# Finding a crystal with a wanted volume per atom among crystals that contain nickel

Goal of this workflow: among 10 crystals that contain nickel, find one whose volume per atom is within 0.1 Å³ of 14.0 Å³. The candidates are calculated one at a time in VASP 6.6.1 at the PBEsol level.

To guide the choice, here is the known mean atomic mass of each candidate.

| candidate | structure | mean atomic mass (u) |
|---|---|---|
| InNiAuSn | P3m1 | 122.30 |
| Mn4Co3Ni | P4/mmm | 56.91 |
| CoNi6PtSi8 | Pm | 51.93 |
| NiPtSiGe | Pm | 88.62 |
| Mg2Co3Ni3C2 | P4mm | 42.55 |
| MgNi4Ge | P-6m2 | 55.28 |
| NiPdIr2Si4 | Pm | 82.74 |
| GaNi6SnP | P-6 | 63.51 |
| FeNi2O4 | spinel | 33.89 |
| FeNiGe | P6_3/mmc | 62.39 |

Previous results for crystals that contain nickel show volume per atom mostly increasing with mean atomic mass, so the candidates are chosen with that in mind.

For CoNi6PtSi8, the first candidate, we get 12.2 Å³. The result is below the target. Next is GaNi6SnP, whose mean atomic mass is higher at 63.51 u, and it comes out at 12.1 Å³. The result for GaNi6SnP moved away from the target, against the rule of thumb, so mean atomic mass is clearly not the only thing that matters. Since we fell short, the next choice is NiPdIr2Si4, with a higher mean atomic mass of 82.74 u. Its result is 13.7 Å³. Drawing a straight line through the two latest results, we expect the target near a mean atomic mass of 86.35 u. The closest remaining candidate is NiPtSiGe (88.62 u), which gives 14.0 Å³. This crystal meets the target within the tolerance. The search took four runs in total.